### Dependence of the change in volume per atom of YIn3 (Cu3Au type) on pressure

The aim is the pressure giving YIn3 (Cu3Au type) a change in volume per atom of -9.486 %, within 0.300 %, found by PBEsol calculations in the unnamed plane-wave code. Values exist only at 2, 4, 6 and 8 GPa, with no intermediate settings.

The search starts at 2 GPa, with -2.867 %. Since the result at the extreme setting was already too high, the search continues on the one remaining side with 4 GPa, which gives -5.347 %. A linear estimate places the target at about 7.3 GPa. The run at the nearest setting, 8 GPa, yields -9.460 %. The target of -9.486 % is thus met within the tolerance.